### Search over pressure for a target lattice parameter b in SiGeN2F2 (Cmmm)

At which pressure does the lattice parameter b of SiGeN2F2 (Cmmm) come to 7.39 Å, within 0.02 Å? We answer this with calculations using PBE+D3(BJ) in GPAW. The setup permits runs at 0, 1.5, 3, 4.5 and 6 GPa. No intermediate or further settings enter the calculation.

Starting at 4.5 GPa, we find 7.11 Å.
The current value is too low. Since pressure usually shortens the lattice parameters, the search moves to 1.5 GPa, which gives 7.27 Å.
A straight line through the last two runs reaches the target at about -0.8 GPa. The nearest available setting is 0 GPa, and it gives 7.38 Å.
The target is met at 0 GPa, with 7.38 Å. In total we use three runs.

Below we list the runs described so far, one row per run, in order of execution.

| pressure (GPa) | b (Å) |
|---|---|
| 4.5 | 7.11 |
| 1.5 | 7.27 |
| 0 | 7.38 |